### Uniaxial stress of TiPtSi (half-Heusler) as a function of strain along [001] under uniaxial stress

The strain along [001] under uniaxial stress at which TiPtSi (half-Heusler) attains a uniaxial stress of -1.31 GPa, within 0.10 GPa, is sought through calculations with PBE in VASP. The computed data cover only the settings -1, -0.5, +0.5 and +1 %.

Initially, at +0.5 %, the value is 0.62 GPa.
It is known that more stretching needs more tensile stress. As the value obtained so far is too high, -1 % is chosen next and yields -1.27 GPa.
This meets the target within the tolerance and concludes the search.